**Screening crystals that contain antimony for a given Young's modulus**

Among 14 crystals that contain antimony, we look for one whose Young's modulus is 25.57 GPa, to within 4.00 GPa. Each candidate is calculated separately with PET-OMAD-S, using UPET. Before starting, it helps to recall the mean nearest-neighbour distance of the candidates, known from earlier calculations:

```
candidate            mean nearest-neighbour distance (Å)
AlB2SbAsP (Cm)                                      2.13
Al2B2Sb3As (R3m)                                    2.37
RbSb2 (cubic Laves)                                 3.41
ScSbTe2S (Cm)                                       2.74
Mg4Ag3PdSb4 (P-43m)                                 2.74
InB5Sb5As (Cm)                                      2.25
Li7SbO6 (R3)                                        1.92
AlIn4Sb5 (R3m)                                      2.77
In3SbTe5Se (Cm)                                     2.86
AlGa2In3Sb6 (Cm)                                    2.70
Ga2SbP (P3m1)                                       2.43
Al3Ga2Sb3As2 (Cm)                                   2.53
Ga3InSb3N (R3m)                                     2.29
Mg6Sb3As (Cm)                                       2.78
```

For crystals that contain antimony, earlier results suggest a simple trend: the mean nearest-neighbour distance and the Young's modulus tend to move in opposite directions, so a larger mean nearest-neighbour distance mostly means a lower Young's modulus. We let this trend guide the search. For Al2B2Sb3As, the first crystal we calculate, the Young's modulus is 75.66 GPa. That lies above the target, so we look for a larger mean nearest-neighbour distance. The choice is In3SbTe5Se, whose mean nearest-neighbour distance is 2.86 Å, and the result is 28.32 GPa. Since this falls within the tolerance, this crystal is the answer, found after two runs.